This run series determines the strain along [100] under uniaxial stress at which the mean nearest-neighbour distance of NiO (P4_2/mmc) reaches 1.8669 Å, within 0.0002 Å. Each run is an r2SCAN calculation in the unnamed plane-wave code. The available settings are limited to -2, -1, 0, +1 and +2 %.

The first run is at 0 %. It gives 1.8660 Å.

The value so far is too low. Since stretching a crystal usually moves its atoms apart, the next setting is taken from the side this points to. That setting is +1 %. It gives 1.8664 Å.

The last two results define a straight line. This line meets the target at about +2.2 %. The next run uses the nearest setting, +2 %, and gives 1.8669 Å.

The result is close enough to the target. The search finishes after three runs.